We have been working through 13 films with (11-20) faces to find one with a surface energy of 2.41 J/m², within 0.05 J/m², by calculating the surface energy of each candidate in turn with EAM in LAMMPS 22 Jul 2025. Previous calculations provide the mean nearest-neighbour distance for all candidates, which are summarised in the table that follows.

```
candidate       crystal structure    film  mean nearest-neighbour distance (Å)
Ni6Pt(11-20)                 R-3m   6.4 Å                                2.473
AlCoAg(11-20)                P3m1   4.2 Å                                2.572
TiCu(11-20)               WC type   5.4 Å                                2.643
AlCoNi(11-20)                P3m1   5.2 Å                                2.451
AlNiCu2(11-20)               P3m1   4.0 Å                                2.513
Al3Cu4(11-20)                R-3m   6.7 Å                                2.538
Cu2Au(11-20)            CdI2 type   5.4 Å                                2.515
Zr(11-20)                     hcp  11.1 Å                                3.160
AgAu2Pd(11-20)              P-6m2   5.8 Å                                2.698
Cu(11-20)                     hcp   5.1 Å                                2.514
AuPt(11-20)               WC type   7.0 Å                                2.662
Cu2Ag(11-20)                P-3m1   6.7 Å                                2.541
TiAl4(11-20)                 R-3m   4.4 Å                                2.736
```

Within films with (11-20) faces, earlier results show the mean nearest-neighbour distance and the surface energy moving in opposite directions for the most part, with a larger mean nearest-neighbour distance mostly meaning a lower surface energy, and this informed the order of the search.

We began with AlCoNi(11-20) and obtained a surface energy of 2.76 J/m². The result was too high. We therefore chose a candidate with a larger mean nearest-neighbour distance, Cu2Ag(11-20) with 2.541 Å, and obtained 1.35 J/m². From a linear estimate based on the last two results we expected the target near a mean nearest-neighbour distance of 2.473 Å, so we took Ni6Pt(11-20), the closest remaining candidate at 2.473 Å, and obtained 2.16 J/m². No crystal matching the target of 2.41 J/m² was found. According to the rule that steered the search and the values computed so far, the wanted crystal would have a mean nearest-neighbour distance somewhere between 2.451 Å and 2.473 Å, and the untried candidates all lie outside this window. The result closest to it was Ni6Pt(11-20)'s, at 2.16 J/m², after three runs in all.